**Finding the uniaxial strain along z that gives PbO2 (rutile) a target energy above the undeformed crystal**

At which uniaxial strain along z does the energy above the undeformed crystal of PbO2 (rutile) come to 6.1 meV/atom, within 0.5 meV/atom? We answer this with PBEsol calculations in the unnamed plane-wave code. Runs are available at +0.6, +1.2, +1.8, +2.4 and +3 % and at no other setting.

Our first run uses +1.8 % and returns 3.6 meV/atom. With the value too low, the study turns to the side that the physics favours, because the energy rises as the crystal is deformed further. It runs +3 % and obtains 9.7 meV/atom. Because +1.8 % and +3 % give values on either side of the target, we calculate at +2.4 %, between them. It gives 6.3 meV/atom. That meets the target of 6.1 meV/atom within the tolerance, and the search stops after three runs.